## Finding the share of Nb replaced by Ta that gives NbSiC2 (P-4m2) a chosen lattice parameter a

This section looks for the share of Nb replaced by Ta that gives NbSiC2 (P-4m2) a lattice parameter a of 3.202 Å, allowing a tolerance of 0.001 Å. The calculations were carried out with PBEsol in VASP 6.6.1. For this part of the report, the only settings that could be modelled were 0, 25, 50, 75 and 100 %.

The first run, at 25 %, gives 3.196 Å.

The result is too low, and a second point is needed to know which way to go. At 50 % the value is 3.199 Å.

A linear estimate based on the last two runs gives about 75 %. The nearest available setting is 75 %, and there the result is 3.202 Å.

This is within the tolerance, so the search ended here.

For reference, every run is summarised in the following table in the order it was performed.

| share replaced (%) | a (Å) |
|---|---|
| 25 | 3.196 |
| 50 | 3.199 |
| 75 | 3.202 |